**Finding the strain along [110] under uniaxial stress at which TaAl2Ir (I-4m2) reached a chosen volume per atom**

The question was at which strain along [110] under uniaxial stress TaAl2Ir (I-4m2) would have a volume per atom of 15.406 Å³, to within 0.010 Å³. Calculations with MACE-MPA-0 in MACE 0.3.16 were used to answer it. The only settings at which runs could be carried out were -2.4, -1.2, 0, +1.2 and +2.4 %.

A first run was made at 0 %. It gave 15.347 Å³. At this point the value was too low. From physics, stretching a crystal usually gives it more volume. Following this, +1.2 % was run next and gave 15.401 Å³. This met the target of 15.406 Å³ within the tolerance, so the search was complete.